Calculations with PBE in VASP 6.6.1 are used to find the share of Ba replaced by Pb at which the formation energy of BaZnO2 (P3_121) equals -1.13 eV/atom within 0.04 eV/atom. The available settings are 0, 33.3, 66.7 and 100 %. No other setting can be run.

The search begins at 33.3 %, with a result of -1.73 eV/atom.
That lies below the target. To find the direction, a second run is made at 66.7 %, and it gives -1.44 eV/atom.
The result moved the right way, though not far enough. At 100 %, the next run gives -1.14 eV/atom.
Since the result is within the tolerance, the search ends.

The following table gathers these runs in the order in which they were made.

| share replaced (%) | formation energy (eV/atom) |
|---|---|
| 33.3 | -1.73 |
| 66.7 | -1.44 |
| 100 | -1.14 |